To see where the Drude plasma energy of In (I4/mmm) comes to 10.642 eV within 0.006 eV, I varied the biaxial strain in the (110) plane and calculated each case with PBEsol in VASP. Any run I do has to be at one of 0, +0.5, +1 and +1.5 %, as no other settings are possible.

I started at 0 % and got 10.717 eV. The value from my first run was too high, and that run had used the last setting available in that direction. That left one side only, so I tried +0.5 % and got 10.640 eV. This meets the target of 10.642 eV within the tolerance, and I ended the search after two runs.